### A search among crystals that contain scandium for a given mean nearest-neighbour distance

Calculations with AM05 in SIESTA are made one candidate at a time to find which of 13 crystals that contain scandium has a mean nearest-neighbour distance of 1.9917 Å, within 0.0400 Å.

Known values of mean atomic mass for all candidates are given below.

```
candidate       structure  mean atomic mass (u)
NaSc2AgTe4         P4/mmm                  91.4
ScCuS2              I-42d                  43.2
Sc6In2CN            Fm-3m                  52.5
ScV2N2Cl            P-6m2                  35.1
Sc2AlInN4           I-4m2                  36.0
Rb2ScInSe4          I-42m                  80.8
YSc4N5             I4/mmm                  33.9
LaScNb2O8             I-4                  41.5
ScNiSb       half-Heusler                  75.1
Sc2Si2O7             C2/m                  23.5
ScIn2Cu3O6           C2/m                  46.8
ScRu2            P6_3/mmc                  82.4
ScAlGaIn3N6            Cm                  47.5
```

The choice of candidates follows a trend seen in earlier results for crystals that contain scandium, where a higher mean atomic mass mostly goes with a larger mean nearest-neighbour distance. The search starts with ScRu2, which gives 2.6586 Å. The result is too high. The next candidate, LaScNb2O8, has a lower mean atomic mass (41.5 u) and gives 1.9585 Å. The search ends here, since this crystal meets the target within the tolerance.